Runs with PBEsol in VASP were used to locate the biaxial strain in the (100) plane at which the density of NaLiAu2Ge2 (Imm2) equals 8.335 g/cm³ to within 0.009 g/cm³. The set of possible settings is fixed: 0, +0.8, +1.6 and +2.4 %.

At 0 %, the first calculation gives 8.401 g/cm³. So far the value is too high. The next setting follows from the fact that stretching a crystal usually lowers its density, which points to +1.6 %. Its result is 8.279 g/cm³. Drawing a straight line through the last two results gives roughly +0.87 %. The next run is at +0.8 %, the nearest available setting, and gives 8.337 g/cm³. The value is acceptably close to 8.335 g/cm³, so no further runs are needed.